# Tuning the pressure to reach a chosen density in SiPbAsP (R3m)

Here is the question. At which pressure does the density of SiPbAsP (R3m) reach 6.785 g/cm³, within 0.060 g/cm³? We answer it with LDA calculations in SIESTA. Nothing between the listed points is computed. The available settings are 0, 2, 4 and 8 GPa.

We start at 4 GPa. The result is 6.650 g/cm³.
Right now we are too low. From physics, pressure raises the density. So the next run should use 8 GPa. That run gives 6.964 g/cm³.
The search ends without a match. The results for 4 GPa and 8 GPa lie on either side of 6.785 g/cm³. These settings are neighbours, and neither is within the tolerance. 4 GPa is closest, with 6.650 g/cm³. Between them, a straight line crosses the target at about 5.7 GPa.